Among 9 crystals that contain hafnium, we search for a density of 7.8 g/cm³, with a tolerance of 0.2 g/cm³. The density is calculated for one candidate after another, with MACE-MPA-0 in MACE.

Below is the known mean atomic mass for each candidate.

```json
[
  {"candidate": "HfHgO3 (R-3c)", "mean atomic mass (u)": 85},
  {"candidate": "HfMoCN (P3m1)", "mean atomic mass (u)": 75},
  {"candidate": "Zr2HfTiO8 (I-4)", "mean atomic mass (u)": 45},
  {"candidate": "Zr2HfSiO8 (I-4m2)", "mean atomic mass (u)": 43},
  {"candidate": "ZrHfSn2O8 (C2/m)", "mean atomic mass (u)": 53},
  {"candidate": "ZrHfPb2O6 (Amm2)", "mean atomic mass (u)": 78},
  {"candidate": "HfCo3P2 (P6/mmm)", "mean atomic mass (u)": 70},
  {"candidate": "HfRuSi (half-Heusler)", "mean atomic mass (u)": 103},
  {"candidate": "Hf3TaC4 (Pm-3m)", "mean atomic mass (u)": 96}
]
```

For crystals that contain hafnium, earlier results show that the mean atomic mass and the density mostly rise together. So a higher mean atomic mass points to a higher density. I chose candidates with this in mind. First we calculate HfMoCN. It gives 11.0 g/cm³. That value is too high. We move to a lower mean atomic mass and take Zr2HfSiO8, whose mean atomic mass is 43 u. The result is 5.7 g/cm³. We draw a straight line through the last two results. It meets the target at a mean atomic mass of about 56 u. The nearest remaining crystal is ZrHfSn2O8 (53 u). Its result is 6.8 g/cm³. Fitting a straight line to the last two results, we expect the target at a mean atomic mass of about 62 u. The best match left is HfCo3P2, with 70 u. This gives 9.8 g/cm³. The closest result was ZrHfSn2O8's, at 6.8 g/cm³. It is still outside the range where the wanted crystal should be. That range is 53 u to 70 u for the mean atomic mass, based on the results so far and the search rule. No untried candidate falls inside it, so the search ends here.